# Searching crystals of space group R-3m for a wanted elastic constant C33

The target was an elastic constant C33 of 209 GPa, within 10 GPa. The candidates were 10 crystals of space group R-3m. I calculated one at a time, with PET-OMat-S in UPET. Below is what earlier calculations give for the mean nearest-neighbour distance of each candidate.

| candidate | mean nearest-neighbour distance (Å) |
|---|---|
| In2SeN | 2.57 |
| CoNiGe4 | 2.44 |
| HfTi6C7 | 2.19 |
| AlCo4Ni2Pt | 2.42 |
| MnFe2Ni12Pd | 2.50 |
| Co3Pd3Sn2 | 2.59 |
| AuAsO2 | 2.10 |
| K4CuAs2 | 2.93 |
| TbLuTe2 | 3.04 |
| Hg2SeS | 2.83 |

For crystals of space group R-3m, earlier results show a clear trend. A larger mean nearest-neighbour distance usually means a lower elastic constant C33. So I picked candidates with that in mind.

The first run was for AlCo4Ni2Pt. It gave an elastic constant C33 of 351 GPa. The result was above the target. So I went to a larger mean nearest-neighbour distance and chose Hg2SeS (2.83 Å). That gave 87 GPa. A straight line through the two latest results hits the target at a mean nearest-neighbour distance of about 2.64 Å. The best match left is Co3Pd3Sn2, at 2.59 Å, and it gave 208 GPa. That matches 209 GPa within the tolerance. This is the one. It took three runs.